Here we ask which of 12 crystals that contain antimony comes within 0.200 g/cm³ of a density of 8.094 g/cm³. Calculations with SevenNet-l3i5 in SevenNet are run for one candidate after another.

Here is the mean atomic mass of each candidate, known before the search begins.

```
candidate    structure  mean atomic mass (u)
Mn3Ni3SbP2         P-6                 58.29
InCoAu2Sb         P3m1                137.89
NaSb            P2_1/c                 72.38
Y4Ni3PtSb4       P-43m                101.15
Cu7Ag2Sn2Sb       P3m1                 84.98
NaMgSb          P4/nmm                 56.35
PdSb2             Pa-3                116.65
NiCu2Sb        Heusler                 76.89
AlSb             I-4m2                 74.37
Ga4Sb3As         P-43m                 89.89
Ag2Sb2TeSe3     I4/mmm                102.97
Ga4SbAs3         P-43m                 78.18
```

We can use what earlier results tell us about crystals that contain antimony. In these, the ones with a higher mean atomic mass mostly also have a higher density, and this steers the search.

We begin with AlSb, which gives 5.231 g/cm³.

Too low. The next candidate should have a higher mean atomic mass, so we pick Ag2Sb2TeSe3, with 102.97 u, and get 6.799 g/cm³.

The result is below the target. We therefore move to a higher mean atomic mass and try PdSb2 (116.65 u), which gives 8.201 g/cm³.

That makes this crystal the one we wanted, and the search is done.